## Search for the strain along [010] under uniaxial stress that gives LuSbAs (C2) the wanted transverse strain

Here the question is at what strain along [010] under uniaxial stress the transverse strain of LuSbAs (C2) comes to -0.433 % within 0.080 %, and it is answered by PBEsol calculations run in VASP. At -3, -1.5, +1.5 and +3 %, and at no other setting, runs could be performed.

Starting at -1.5 %, the calculation yields 0.392 %. Given that a crystal that is stretched in one direction usually shrinks across it, and that the value so far is too high, the next setting is +1.5 %. It gives -0.463 %. The result meets the target of -0.433 % within the tolerance, which ends the search.